## Which share of Al replaced by Ga brings Al2TeSe (single layer) to the wanted mean nearest-neighbour distance

At which share of Al replaced by Ga does Al2TeSe (single layer) reach a mean nearest-neighbour distance of 2.5486 Å, within 0.0020 Å? I worked this out with PET-OMAD-S calculations in UPET. Keep in mind that the calculations can only be done at 0, 25, 50, 75 and 100 %.

Starting at 25 %, the calculation gave 2.5296 Å. The value was below the target, so I added a run at 50 % to see the direction. That gave 2.5097 Å. Drawing a straight line through the last two results puts the target near 1 %, so I went to the closest setting, 0 %, and got 2.5481 Å. With that, the target of 2.5486 Å is met within the tolerance, and the search is done.